In this protocol the volume per atom of 12 crystals of space group P-3m1 is calculated one crystal after the other with r2SCAN in the unnamed code until one of them reaches 21.21 Å³ within 0.40 Å³.

The following table lists the mean atomic mass of each candidate, which is already known.

```
candidate    mean atomic mass (u)
InAg                          111
ZrHf2C3                        81
Ti3Nb3Al2C4                    44
CuPd5Sn6                      109
Zr3Mo3C2N4                     53
Li2SnN2                        32
ZrMo3N4                        54
Al3Ru2                         57
TaNb2C3                        67
Al3NiRu2                       57
CaLa3Sn2                      116
Sr3ZrNb2O9                     46
```

Earlier results for crystals of space group P-3m1 show that those with a higher mean atomic mass mostly also have a larger volume per atom, and this guides the choice of the next candidate.

The first candidate is Zr3Mo3C2N4, for which the volume per atom comes out as 11.64 Å³. To raise the value toward the target, a crystal with a higher mean atomic mass is chosen next: CuPd5Sn6, at 109 u, which gives 19.85 Å³. Because the last result is too low, we move to CaLa3Sn2, whose mean atomic mass of 116 u is higher. The calculation yields 32.01 Å³. By a straight line through the last two results, the target lies near a mean atomic mass of 110 u. InAg comes closest among the rest (111 u) and gives 21.21 Å³. With this value inside the tolerance, the crystal sought has been found, and the search ends after four runs.